Task: tune the biaxial strain in the (001) plane until LiAl (Fd-3m) has an in-plane stress of -1.294 GPa, within 0.100 GPa. All runs are PET-OMat-S in UPET. The available settings are limited to -2, -1, +1 and +2 %, and the answer must be sought among these.

The first run, at -1 %, gives -0.663 GPa.

-2 % is the next setting to try, since the current value is too high and more stretching needs more tensile stress. It comes out at -1.267 GPa. That meets the target: -2 % gives -1.267 GPa, after two runs.